This part of the report searches 8 crystals of space group P3m1 that contain nitrogen for one with an effective hole mass of 0.535 mₑ, within 0.030 mₑ, and the effective hole mass of each candidate is calculated in turn with LDA in CP2K 2026.2. The geometries were not relaxed as part of these calculations, but had been relaxed beforehand with r2SCAN.

The following table summarises the band gap of each candidate as known from earlier calculations.

| candidate | band gap (eV) |
|---|---|
| Al2BN3 | 4.4 |
| Al5InN6 | 1.5 |
| ScGa5N6 | 2.0 |
| ScIn5N6 | 0.3 |
| Ga5InN6 | 0.8 |
| YInAsN | 0.7 |
| ScIn2N3 | 0.7 |
| Al5BN6 | 4.4 |

Previous results for crystals of space group P3m1 that contain nitrogen reveal a tendency for a larger band gap to accompany a larger effective hole mass, and the candidates were chosen with this in mind. Starting with Al2BN3, the effective hole mass comes out as 0.832 mₑ. The value is above the target, so the search moves to a candidate with a smaller band gap. This is ScGa5N6, whose band gap is 2.0 eV, and it gives 0.540 mₑ. That is within the tolerance, which identifies this crystal as the one being searched for.